Search among 13 films that contain aluminium for an ionisation energy of 5.740 eV within 0.100 eV, calculating one candidate at a time with r2SCAN+rVV10 in VASP. The input structures are PBE relaxed structures. Earlier calculations give the band gap of each candidate:

```json
[
  {"candidate": "ZnAlInS4(11-20)", "crystal structure": "R3m", "film": "9.9 Å", "band gap (eV)": 1.7},
  {"candidate": "Al5Ga3In2N10(11-20)", "crystal structure": "–", "film": "8 Å, In at the surface", "band gap (eV)": 1.6},
  {"candidate": "AlHO2(110)", "crystal structure": "Pnma", "film": "6.9 Å", "band gap (eV)": 3.7},
  {"candidate": "AlGa2N3(11-20)", "crystal structure": "P3m1", "film": "8.0 Å", "band gap (eV)": 1.9},
  {"candidate": "Al3GaSb3As(11-20)", "crystal structure": "R3m", "film": "10.8 Å", "band gap (eV)": 0.8},
  {"candidate": "Al4SbAsP2(010)", "crystal structure": "Cm", "film": "10.1 Å", "band gap (eV)": 0.9},
  {"candidate": "AlNO4(100)", "crystal structure": "I-4", "film": "6.9 Å", "band gap (eV)": 2.7},
  {"candidate": "Al2O3(100)", "crystal structure": "C2/m", "film": "17.4 Å", "band gap (eV)": 4.9},
  {"candidate": "GaAlN2(11-20)", "crystal structure": "P3m1", "film": "4.8 Å", "band gap (eV)": 1.9},
  {"candidate": "GaAlSb2(11-20)", "crystal structure": "P3m1", "film": "11.0 Å", "band gap (eV)": 1.1},
  {"candidate": "AlAs(110)", "crystal structure": "zinc blende", "film": "8.1 Å", "band gap (eV)": 1.5},
  {"candidate": "AlN(10-10)", "crystal structure": "P6_3/mmc", "film": "14.3 Å", "band gap (eV)": 2.1},
  {"candidate": "Lu2Sc4Al3N9(10-10)", "crystal structure": "–", "film": "8 Å, Lu at the surface", "band gap (eV)": 0.7}
]
```

Earlier results for films that contain aluminium show that those with a larger band gap mostly have a higher ionisation energy. This guides the choice.

AlNO4(100) first: 7.267 eV. The result is too high, so Al3GaSb3As(11-20) follows, its band gap smaller at 0.8 eV. Result 5.086 eV. Linear estimate from the last two results: band gap about 1.4 eV. Closest remaining is AlAs(110), at 1.5 eV, giving 5.676 eV. This crystal meets the target of 5.740 eV within tolerance. Search ends.